**Choosing the strain along [001] under uniaxial stress that gives AgC2N3 (Cmcm) a target band gap**

The strain along [001] under uniaxial stress is varied until the band gap of AgC2N3 (Cmcm) lies within 0.01 eV of 2.80 eV. The band gap is obtained with PBEsol in SIESTA. Structure relaxation had been done separately with r2SCAN. Only the settings -1, 0, +1 and +2 % are available for calculation.

At 0 %, the first run yields 2.91 eV. The value is too high. The direction is not yet known, so a further run is made at +2 %. It yields 2.80 eV. This result matches the target of 2.80 eV within the tolerance. The search ends here, after two runs.